We seek the strain along [111] under uniaxial stress at which SiGe (zinc blende) has a mean nearest-neighbour distance of 2.3800 Å, within 0.0020 Å. The answer comes from PBEsol calculations in GPAW. We can compute results at -2, -1, 0, +1 and +2 %, and at no other setting.

The first run, at 0 %, gives 2.4062 Å. The current result is too high. Because stretching a crystal usually moves its atoms apart, the search turned to -2 %, which gave 2.3794 Å. This is close enough to the target of 2.3800 Å. The search stops here. Between the runs, the value should equal 2.3800 Å at about -1.96 %.